Selecting from crystals of 5 elements by band gap

Among 12 crystals of 5 elements, one with a band gap of 2.5 eV within 0.1 eV is sought. HSE06 calculations in VASP, one candidate at a time. Before these calculations, all structures were relaxed with PBEsol. Mean atomic mass, already known, for each candidate:

| candidate | mean atomic mass (u) |
|---|---|
| BaSrHfPbO6 (F-43m) | 70.66 |
| LaTiAlGeO6 (F-43m) | 38.24 |
| ZrHfSiGeO8 (I-4m2) | 41.54 |
| Rb2Hf2Au2PN3 (Fmm2) | 99.49 |
| Na3MnAsCO7 (P2_1/m) | 24.83 |
| Cs2AlInBr4Cl2 (I4/mmm) | 79.81 |
| Ti2SiGeN4O2 (P1) | 28.45 |
| CsRbInAgI6 (F-43m) | 120.25 |
| CaYScTe2Se2 (P2/m) | 83.87 |
| NaLiLa2Ti4O12 (P1) | 34.56 |
| Zn2Be2Te2SeS (P3m1) | 64.38 |
| ScTiRuBiO6 (R3) | 49.89 |

Earlier results for crystals of 5 elements show that a higher mean atomic mass mostly goes with a smaller band gap. This guides the choice of candidates.

1. The first candidate, CaYScTe2Se2, gives 1.3 eV.
2. Since the target is undershot, the next candidate is Zn2Be2Te2SeS, whose mean atomic mass is lower at 64.38 u, and it returns 1.9 eV.
3. A straight line through the last two results puts the target at a mean atomic mass of about 44.89 u. Nearest among those left is ZrHfSiGeO8 (41.54 u), giving 6.7 eV.
4. Above the target, so a higher mean atomic mass is tried next. ScTiRuBiO6, at 49.89 u, gives 2.6 eV.

This crystal is the one looked for, and the search ends here.